# Search of crystals that contain nitrogen for a given elastic constant C44

Which of 9 crystals that contain nitrogen has an elastic constant C44 of 44.4 GPa, within 4.0 GPa? The elastic constant C44 is calculated with SevenNet-0 in SevenNet, one candidate at a time.

The volume per atom of each candidate is known from earlier calculations:

| candidate | structure | volume per atom (Å³) |
|---|---|---|
| BaZnNF | P4/nmm | 16.8 |
| ZrTiInN | P-6m2 | 16.1 |
| Y2AlN3 | P6_3mc | 16.1 |
| Sr2TiN2Cl2 | I4/mmm | 18.5 |
| ZrMo3N4 | P-3m1 | 10.6 |
| Zr3Hf2N5 | I4/mmm | 12.1 |
| CsAuC2N2 | R-3 | 31.5 |
| ZrHfTiN3 | I4mm | 11.3 |
| Zr2HfN3 | P-3m1 | 12.1 |

Earlier results for crystals that contain nitrogen show that a larger volume per atom mostly goes with a lower elastic constant C44. This guides the choice among the candidates.

1. For ZrHfTiN3, the first candidate, the elastic constant C44 is 78.1 GPa.
2. Since the value is too high, the search moves to a larger volume per atom: BaZnNF (16.8 Å³), giving 11.0 GPa.
3. This is too low, so a crystal with a smaller volume per atom comes next: Zr2HfN3, with 12.1 Å³. It gives 121.3 GPa.
4. The result is too high, so ZrTiInN follows, with a larger volume per atom of 16.1 Å³. It yields 44.4 GPa.

This crystal meets the target 44.4 GPa within the tolerance and ends the search after four runs.